At which biaxial strain in the (0001) plane does the mean nearest-neighbour distance of AuPd (R-3m) come to 2.793 Å, within 0.001 Å? Calculations with PBEsol in VASP answer this. You may choose from 0, +0.8, +1.6 and +2.4 %, and no other settings are possible.

A first calculation at 0 % yields 2.807 Å.
Since the starting setting was an extreme one and its result came out too high, the search can only move in one direction. Trying +1.6 % gives 2.793 Å.
That is close enough to 2.793 Å to lie within the tolerance, so the search stops after two runs.